# Setting the volume per atom of Sr2ZnN2 (I4/mmm) by adjusting the pressure

The target is a volume per atom of 17.33 Å³ for Sr2ZnN2 (I4/mmm), with a tolerance of 0.20 Å³, and the setting to be varied is the pressure. The calculations are done with PET-OMat-S in UPET. It should be kept in mind that the runs are restricted to the settings 0, 5, 10 and 20 GPa.

As a starting point, a run at 0 GPa yields 19.46 Å³.

So far the value is too high. Since pressure lowers the volume per atom, the next setting should lie on the side that corrects this, and 10 GPa was chosen. It gave 17.27 Å³.

The value now agrees with the target of 17.33 Å³ within the tolerance, and the search is complete after two runs.

A closer estimate follows from interpolating between the runs, which gives about 9.73 GPa for exactly 17.33 Å³.